We want the biaxial strain in the (001) plane at which Al7Co4Ir (Pmmm) has an in-plane stress of -3.6 GPa, give or take 0.4 GPa, and find it with PET-OMat-S in UPET. The set of possible runs is fixed: -1, -0.5, +0.5 and +1 %.

We start at -0.5 %, which gives -1.9 GPa. The value so far is too high. Since more stretching needs more tensile stress, the next run moves to -1 %, which gives -3.8 GPa. This meets the target of -3.6 GPa within the tolerance, so no further runs are needed. Between the runs, the value would be exactly -3.6 GPa at about -0.947 %, by interpolation.